**Finding a specified mean nearest-neighbour distance among crystals of space group R-3m that contain germanium**

Among 12 crystals of space group R-3m that contain germanium, we seek one whose mean nearest-neighbour distance equals 2.485 Å within 0.020 Å. The mean nearest-neighbour distance is computed with WC in SIESTA, for a single candidate per run.

The following table gives the known mean atomic mass of the candidates.

| candidate | mean atomic mass (u) |
|---|---|
| GeP3 | 41 |
| GeSnS2 | 64 |
| NiMoGe4 | 74 |
| NiRuGe4 | 75 |
| BaGeF6 | 40 |
| Si7Ge | 34 |
| SiGe | 50 |
| Co3Ge2Se2 | 69 |
| ZnGeS2 | 51 |
| Co3Ge2S2 | 55 |
| CoNiGe4 | 68 |
| MgGeN2 | 31 |

To guide the choice, we rely on a trend seen in earlier results for crystals of space group R-3m that contain germanium: where the mean atomic mass is higher, the mean nearest-neighbour distance is mostly larger as well.

The first candidate is Co3Ge2S2. Its mean nearest-neighbour distance comes out as 2.256 Å.

The value falls short of the target. A candidate with a higher mean atomic mass is NiMoGe4 (74 u), and its result is 2.484 Å.

That meets the target of 2.485 Å, so the search stops with this crystal.